To answer at which share of Pt replaced by Cu the lattice parameter a of Cd2Pt (antifluorite) reaches 6.3731 Å within 0.0060 Å, runs with HISS in the unnamed plane-wave code are carried out. Only the settings 0, 25, 50, 75 and 100 % were available for the runs.

Starting at 75 %, the calculation gives 6.3097 Å.

One run does not reveal in which direction a higher value lies, so a second run is made at 50 %. The result is 6.3447 Å.

The last two runs, joined by a straight line, place the target at about 30 %. At 25 %, the nearest setting to that, the result is 6.3723 Å.

The tolerance is satisfied at this point, which concludes the search.